From 9 crystals that contain magnesium, a crystal with a density of 3.91 g/cm³, within 0.10 g/cm³, is to be found. Candidates are calculated singly with PBE in the unnamed code. Each candidate is listed below together with its known mean atomic mass.

| candidate | structure | mean atomic mass (u) |
|---|---|---|
| Mg2I | P4/mmm | 58.5 |
| MgV3 | Cu3Au type | 44.3 |
| Mg2BeS3 | Cmc2_1 | 25.6 |
| MgH2 | fluorite | 8.8 |
| Mg2Zn3O | R-3m | 43.5 |
| MgSi3N | Cmmm | 24.5 |
| MgZn3Te4 | P-4m2 | 91.4 |
| Mg3Si2N | P6/mmm | 23.8 |
| LiMg6Mo | R-3 | 31.1 |

For crystals that contain magnesium, earlier calculations indicate that the density is mostly higher where the mean atomic mass is higher. Candidates are selected with this in mind.

1. Mg2BeS3 is calculated first, giving 2.15 g/cm³.
2. Since the value is too low, MgV3 is calculated next for its higher mean atomic mass of 44.3 u. The result is 4.95 g/cm³.
3. A straight line through the last two results puts the target at a mean atomic mass of about 37.4 u. Mg2Zn3O comes nearest among those left (43.5 u) and gives 4.19 g/cm³.
4. This is too high, so a crystal with a lower mean atomic mass is taken next: LiMg6Mo, with 31.1 u. It gives 2.52 g/cm³.

The search was ended without a match. From the results obtained and the rule applied in the search, the wanted crystal is expected to have a mean atomic mass between 31.1 u and 43.5 u, but none of the untried candidates falls in this range. The closest value was found for Mg2Zn3O, at 4.19 g/cm³.